## Steering the volume per atom of NiBiO3 (R3c) with the biaxial strain in the (0001) plane

This search looks for the biaxial strain in the (0001) plane that gives NiBiO3 (R3c) a volume per atom of 11.00 Å³, within 0.01 Å³. Each run is a calculation with PBEsol in VASP. The calculations could be run only at -1, -0.5, 0, +0.5 and +1 %.

We start at 0 %. The result is 11.10 Å³. The result is too high. Basic physics says that stretching a crystal usually gives it more volume. This makes −0.5 % the sensible next setting. It returns 11.05 Å³.

A straight line through the last two runs reaches the target at about −1.00 %. The nearest available setting is −1 %, which gives 11.00 Å³. That does it. The run at −1 % gives 11.00 Å³, and the target is reached after three runs.